Which of 9 crystals that contain tantalum has a mean nearest-neighbour distance of 2.185 Å, to within 0.030 Å? To answer this, the mean nearest-neighbour distance is calculated with LDA in VASP for one candidate at a time. Known values of the mean atomic mass for all candidates are collected in the table below.

```
candidate   structure  mean atomic mass (u)
Na3Ta2SbO9      P-3m1                  46.4
Ca2TaSbO6        I4/m                  47.9
HfTaCrN3         P3m1                  75.6
Ta2W3C2N3          Pm                  97.9
LiTaO3           R-3c                  47.2
TaAlGe2O8       I-4m2                  40.1
TaNb        CsCl type                 136.9
K2TaNbS6       P4/mmm                  54.4
Ta6SnSb        F4_132                 165.8
```

For crystals that contain tantalum, earlier results suggest that a higher mean atomic mass usually accompanies a larger mean nearest-neighbour distance, and the candidates are chosen with this in mind.

HfTaCrN3 is calculated first and gives 2.121 Å. Since the value falls short of the target, the next candidate should have a higher mean atomic mass. The choice falls on Ta2W3C2N3 (97.9 u), which gives 2.181 Å. The calculation for Ta2W3C2N3 gives 2.181 Å, which meets the target after two runs.